Here it is shown how one of 15 crystals that contain boron can be found with an estimated Vickers hardness within 1.00 GPa of 57.74 GPa. Each calculation is made with PBE in VASP and covers a single candidate. The table below gives the formation energy for each candidate, as obtained in earlier calculations.

\begin{tabular}{lr}
\hline
candidate & formation energy (eV/atom) \\
\hline
AlGaB2N4 (Pm) & -0.6731 \\
GaBP2 (P3m1) & -0.1368 \\
BP (wurtzite) & -0.4139 \\
InBP2 (P-4m2) & 0.0637 \\
Ga3BP4 (P-43m) & -0.2841 \\
AlBSbP (R3m) & -0.0951 \\
B4PN3 (P-43m) & -0.5334 \\
Al2BSb2As (P3m1) & 0.0446 \\
B4P3N (P-43m) & -0.2794 \\
B3P2N (P3m1) & -0.2307 \\
BN (wurtzite) & -1.1930 \\
B6Sb3AsP2 (P31m) & 0.1823 \\
AlGaB2N4 (P3m1) & -0.6710 \\
Al3BAs4 (P-43m) & -0.2384 \\
GaB3P4 (P-43m) & -0.2043 \\
\hline
\end{tabular}

In earlier results for crystals that contain boron, crystals with a higher formation energy mostly showed a lower estimated Vickers hardness. Candidates are therefore picked with this trend in mind.

The first candidate is Ga3BP4, for which an estimated Vickers hardness of 9.52 GPa is obtained. The result lies below the target. For this reason BN is taken next, as its formation energy is lower (-1.1930 eV/atom). A value of 57.85 GPa is obtained. The crystal that was sought has thus been found.